The biaxial strain in the (0001) plane is varied until the calculated volume per atom of GaIn3Te4 (P3m1) comes within 0.070 Å³ of 34.379 Å³. All runs use PBE+D3(BJ) in VASP. Runs are restricted to the settings -1, 0, +1 and +2 %.

Starting at -1 %, the calculation gives 33.497 Å³.

At this stage the result was too low. It is known that stretching a crystal usually gives it more volume. Accordingly, the search moved to +1 %, where the calculated value was 34.425 Å³. As this is within the tolerance of the target value, no further runs were made. The search required two runs.